For AsCl3 (R-3), the pressure was sought at which the minimum optical phonon frequency equalled 64.34 cm⁻¹ to within 3.00 cm⁻¹. The minimum optical phonon frequency was calculated with HSE06+D3 using VASP 6.6.1. Runs were possible only at the following settings: 0, 1.5, 3 and 6 GPa.

Starting at 0 GPa, the calculation gave a value of 29.27 cm⁻¹.
Because the opening run sat at an extreme of the range and its result fell short of the target, the search continued from the one side left open. Setting 3 GPa was tried next and yielded 63.76 cm⁻¹.
The value was within the tolerance, so the search concluded after two runs.